# Adjusting biaxial strain in the (0001) plane to reach a target density in Zn3Cd2SeS4 (R3m)

For Zn3Cd2SeS4 (R3m), the biaxial strain in the (0001) plane is sought at which the density equals 4.550 g/cm³ to within 0.010 g/cm³. The calculations employ PET-OMat-S and were run in UPET. The available settings are limited to -3.6, -2.4, -1.2 and 0 %, and calculations at intermediate values are not possible.

The initial run was made at 0 % and produced 4.507 g/cm³.

The value obtained so far is too low. Since stretching a crystal usually lowers its density, the next run was made at -2.4 %, which gives 4.658 g/cm³.

On a straight-line estimate through the last two results, the target lies at about -0.7 %. The next run was therefore made at -1.2 %, the nearest possible setting, and gave 4.581 g/cm³.

Although the target of 4.550 g/cm³ lies between the results of the neighbouring settings -1.2 % and 0 %, neither result is within the tolerance, and the search concludes here. The closest is -1.2 %, with 4.581 g/cm³. A linear estimate between the two results puts the target near -0.7 %.

All of the runs discussed in this section are collected below in chronological order.

<table>
<tr><th>strain (%)</th><th>density (g/cm³)</th></tr>
<tr><td>0</td><td>4.507</td></tr>
<tr><td>-2.4</td><td>4.658</td></tr>
<tr><td>-1.2</td><td>4.581</td></tr>
</table>